### Determination of the biaxial strain in the (111) plane at which Ti2FeS4 (spinel) attains a target volume per atom

The aim was to find the biaxial strain in the (111) plane at which the volume per atom of Ti2FeS4 (spinel) reached 17.6 Å³ within 0.1 Å³. This was determined from PET-OMat-S calculations in UPET 0.3.1. The grid of settings comprised -1.5, 0, +1.5 and +3 % only.

A first calculation was made at 0 % and gave 17.9 Å³.

The run so far had given a value that was too high. The next setting, -1.5 %, was taken on the side indicated because stretching a crystal usually gives it more volume. It yielded 17.6 Å³.

With this result inside the tolerance, the search ended.